I looked for the biaxial strain in the (001) plane at which the density of TaNb2WC4 (Pmm2) reaches 10.992 g/cm³, within 0.030 g/cm³, by calculating it with PBEsol in VASP 6.6.1. Only 0, +1.5, +3 and +4.5 % can be used as settings.

I started at 0 %, which gives 11.232 g/cm³.

The value so far is too high. Since stretching a crystal usually lowers its density, I moved to +1.5 %, which gave 11.000 g/cm³.

This falls within the tolerance, which ends the search after two runs.